Goal: find which of 12 crystals that contain phosphorus has a minimum direct gap of 2.02 eV, within 0.08 eV. Candidates are calculated one at a time with MS2 in GPAW. Before these calculations, all structures had been relaxed with PBEsol.

The mean atomic mass is available for all candidates:

| candidate | structure | mean atomic mass (u) |
|---|---|---|
| Al2GaInSbAsP2 | Pm | 62.1 |
| GaB2P3 | I-4m2 | 30.7 |
| AlInAsP | Pmm2 | 61.9 |
| Al3AsP2 | I-4m2 | 36.3 |
| Ga6AsP5 | P3m1 | 54.0 |
| Al2B2PN3 | Pm | 18.6 |
| GaInAsP | Cm | 72.6 |
| Al8As7P | Pmm2 | 48.2 |
| GaP | wurtzite | 50.3 |
| Al3As2P | P3m1 | 43.6 |
| Al2GaP3 | P3m1 | 36.1 |
| AlGa2P3 | Cc | 43.2 |

Among crystals that contain phosphorus, a higher mean atomic mass has mostly gone with a smaller minimum direct gap in earlier results, and the choice follows this. Starting with GaB2P3, we obtain a minimum direct gap of 0.98 eV. The result is below the target, so the next candidate has a lower mean atomic mass. Al2B2PN3, at 18.6 u, gives 1.97 eV. This is the crystal that was looked for, and the search ends.